The task is to find, among 10 crystals that contain niobium, a crystal whose formation energy is -2.019 eV/atom within 0.100 eV/atom. Calculations with PBEsol in VASP 6.6.1 treat one candidate after another. Earlier calculations give the mean nearest-neighbour distance of each candidate:

```
candidate           mean nearest-neighbour distance (Å)
Zr3NbC4 (Pm-3m)                                  2.3052
CsLaNb2O7 (P4/mmm)                               2.1048
NbPbO3 (I4/m)                                    1.9853
NbMo3C2N2 (P3m1)                                 2.1696
NbW2C3 (P6_3/mmc)                                2.0914
Y3NbO7 (Pnma)                                    2.0815
YNbSiGeO8 (I-4m2)                                1.7675
HfNb2WN4 (Pmm2)                                  2.1704
Nb3VN4 (R-3m)                                    2.1428
NbCoSi (P-62m)                                   2.4233
```

The choice of candidate follows a pattern seen earlier for crystals that contain niobium. Where the mean nearest-neighbour distance is larger, the formation energy is mostly higher as well.

Starting with Nb3VN4, we obtain a formation energy of -1.187 eV/atom.

The last value is too high. A smaller mean nearest-neighbour distance points to NbPbO3, at 1.9853 Å, which gives -2.013 eV/atom.

Its value matches the target of -2.019 eV/atom within the tolerance, so this is the crystal the search looked for.